Calculations with PBEsol in GPAW serve to determine the biaxial strain in the (100) plane at which ZrWO5 (Pm) reaches a density of 6.537 g/cm³, within 0.030 g/cm³. The accessible settings are limited to -4.5, -3, -1.5 and 0 %, and no intermediate values can be run.

At 0 %, the first run gives 6.189 g/cm³.

At this stage the value is too low. Given that stretching a crystal usually lowers its density, −1.5 % is the setting to try next, and it gives 6.330 g/cm³.

Next, a linear estimate through the last two runs gives about −3.7 %, so the run is made at −3 %, the nearest available. It gives 6.466 g/cm³.

This moved toward the target without reaching it, so −4.5 % is tried next and gives 6.598 g/cm³.

Since −4.5 % and −3 % are adjacent settings whose results enclose the target of 6.537 g/cm³, no further setting can be tried, and neither result is within the tolerance. The closest value is 6.598 g/cm³, from −4.5 %. By linear interpolation, the target would be reached at about −3.8 %.

The table below gives every run from this study in the order it was carried out.

```
strain (%)  density (g/cm³)
0                     6.189
−1.5                  6.330
−3                    6.466
−4.5                  6.598
```